# Search over biaxial strain in the (001) plane for a target density of LuAl2 (cubic Laves)

The aim was to find the biaxial strain in the (001) plane at which the density of LuAl2 (cubic Laves) reached 6.404 g/cm³, within 0.010 g/cm³. This was determined by calculations with PBE in Quantum ESPRESSO 7.5. Only the settings -0.75, 0, +0.75 and +1.5 % were accessible to the calculations.

The search began at -0.75 %, where the result was 6.636 g/cm³.

The current value was too high, and because stretching a crystal usually lowers its density, the search turned to the side this implied. At 0 % the result was 6.558 g/cm³.

A linear estimate from the last two runs placed the target near +1.48 %. The run was made at the closest available setting, +1.5 %, and gave 6.404 g/cm³.

The value was within the tolerance, so the search concluded after three runs.